Locating the biaxial strain in the (0001) plane at which Zn2CdHgS4 (P3m1) reached the desired band gap

Calculations with r2SCAN in VASP were made to find at which biaxial strain in the (0001) plane the band gap of Zn2CdHgS4 (P3m1) would come to 1.144 eV, with a tolerance of 0.003 eV. No settings other than -2, -1, 0, +1 and +2 % could be used for the runs.

The value obtained in the first run, at +1 %, was 1.137 eV. The value was too low. Since one run alone did not indicate the direction, a second one followed at 0 %, giving 1.119 eV. The value had moved away from the target, so the next run went the other way, to +2 %, and gave 1.145 eV. It fell within the tolerance, so the search stopped at this point. By interpolation between the runs, exactly 1.144 eV corresponded to about +1.87 %.